A shear modulus of 38.6 GPa, within 0.7 GPa, is looked for among 10 crystals that contain fluorine. Candidates are calculated singly with PBE+D3(BJ) in SIESTA.

Values of formation energy, known for each candidate from previous calculations, are summarised in the following table.

| candidate | structure | formation energy (eV/atom) |
|---|---|---|
| KAgSiF6 | F-43m | -2.6429 |
| K2MgH2F2 | I4/mmm | -1.8416 |
| CaPbF4 | R-3m | -3.2645 |
| Cs2CdF4 | I4/mmm | -2.7632 |
| Cs2CdCl2F2 | I4/mmm | -2.2702 |
| KAgSnF6 | F-43m | -2.2571 |
| BaLiTeF | P4/nmm | -2.4921 |
| KAgGeF6 | F-43m | -2.2490 |
| K4IF3 | Pm-3m | -2.3860 |
| Li2SnF6 | P-31m | -2.9705 |

Earlier results for crystals that contain fluorine show that those with a higher formation energy mostly have a lower shear modulus. This was used to guide the choice of candidates.

KAgGeF6 is calculated first, and its shear modulus comes out as 9.9 GPa.

Since the value is too low, a lower formation energy is looked for. Li2SnF6 (-2.9705 eV/atom) is chosen and gives 38.9 GPa.

This crystal is therefore the one that was sought, and the search ends after two runs.